For NaZrTiBiO6 (Cm), the biaxial strain in the (010) plane is sought at which the volume per atom equals 17.03 Å³ to within 0.03 Å³. Each run uses PBE in VASP. The available settings are limited to 0, +0.8, +1.6 and +2.4 %.

We start at 0 %, which gives 16.60 Å³. The value so far is too low. Since stretching a crystal usually gives it more volume, the next setting is +1.6 %, which gives 17.02 Å³. This run is within the tolerance, and the search concludes after two runs.